**Search over biaxial strain in the (0001) plane for a prescribed mean nearest-neighbour distance in NaYSe2 (R-3m)**

The aim is to find the biaxial strain in the (0001) plane at which the mean nearest-neighbour distance of NaYSe2 (R-3m) equals 2.9118 Å to within 0.0010 Å. Calculations were performed with PBE in CP2K 2026.2. The computed settings are restricted to -2.4, -1.6, -0.8 and 0 %.

The first run, at 0 %, gives 2.9296 Å. It is known that stretching a crystal usually moves its atoms apart. As the value so far is too high, the next run used −0.8 % and yielded 2.9205 Å. The last two results, connected by a straight line, meet the target at about −1.56 %. At −1.6 %, the closest available setting, the result is 2.9115 Å. With this result inside the tolerance, the search is complete. It required three runs.

The runs described above are listed below in the order in which they were performed.

\begin{tabular}{lr}
\hline
strain (\%) & mean nearest-neighbour distance (Å) \\
\hline
0 & 2.9296 \\
-0.8 & 2.9205 \\
-1.6 & 2.9115 \\
\hline
\end{tabular}